The biaxial strain in the (0001) plane is sought at which the in-plane stress of Si3Ge (P3m1) comes to 1.94 GPa (tolerance 0.40 GPa). Method: r2SCAN in VASP 6.6.1. The available settings are -1.6, -0.8, +0.8 and +1.6 %, and no others.

The first run, at -1.6 %, gives -3.93 GPa.

The value is too low. Since more stretching needs more tensile stress, the next setting is -0.8 %, which gives -1.91 GPa.

A linear estimate puts the target at about +0.72 %, so +0.8 % is next and gives 1.80 GPa.

The target of 1.94 GPa is met within the tolerance, and the search stops here.